The aim is to find the strain along [0001] under uniaxial stress at which the uniaxial stress of MgAlInO4 (R3m) reaches 2.7 GPa, within 0.5 GPa. Calculations with PBEsol in VASP are used to answer this. The choice is limited to -2.4, -1.2, +1.2 and +2.4 %, because runs were possible only at these settings.

Starting at -1.2 % gives a value of -2.4 GPa. Up to this point the value was too low. It is known that more stretching needs more tensile stress, so the search moved to +1.2 % and obtained 2.4 GPa. The target is reached at +1.2 %, where the value is 2.4 GPa. The search took two runs.